For SiO2 (P6_222), the aim is to locate the pressure at which the band gap equals 6.73 eV within 0.03 eV. The runs below were done with PBE in CP2K 2026.2. Calculations for this entry are available only at 0, 2, 4 and 6 GPa.

The search begins at 0 GPa, where the result is 6.45 eV. The opening run sat at the end of the available range and fell short of the target. Only one direction is left to try, so 4 GPa follows, with a result of 6.78 eV. With the target bracketed by the runs at 0 GPa and 4 GPa, a setting in between, 2 GPa, is chosen, and it yields 6.64 eV. Although 2 GPa and 4 GPa are adjacent settings whose results enclose the target of 6.73 eV, neither falls within the tolerance, so the search finds no match. Of the two, 4 GPa comes closest at 6.78 eV. A linear interpolation between them suggests the target would be reached near 3.3 GPa.